The aim is to find the biaxial strain in the (100) plane at which Ca5Ga2As6 (Pbam) has an in-plane stress of −3.146 GPa, within 0.300 GPa. The in-plane stress is calculated with PET-OMAD-S in UPET. Calculations are available only at -2.4, -1.2, +1.2 and +2.4 %.

At −1.2 %, the first run yields −1.515 GPa. Given that more stretching needs more tensile stress and that the present value is too high, the next run uses −2.4 %. Its result is −3.140 GPa. With this result inside the tolerance, the search is complete after two runs.